## Biaxial strain in the (10-10) plane needed to reach a target volume per atom in AlAgO2 (R-3m)

For AlAgO2 (R-3m), the question is which biaxial strain in the (10-10) plane gives a volume per atom of 11.177 Å³, within 0.020 Å³. Calculations with B1WC, run in VASP, are used to answer it. The runs were limited to 0, +0.8, +1.6 and +2.4 %, and any answer has to be chosen from among these settings.

At 0 %, the starting point, the result is 10.796 Å³. The value so far is too low. Since stretching a crystal usually gives it more volume, the next setting to try is +1.6 %, which gives 11.056 Å³.

From the last two runs, a linear estimate places the target at roughly +2.34 %. The next run is at +2.4 %, the closest available setting, and yields 11.188 Å³. The value is within the tolerance, which completes the search after three runs.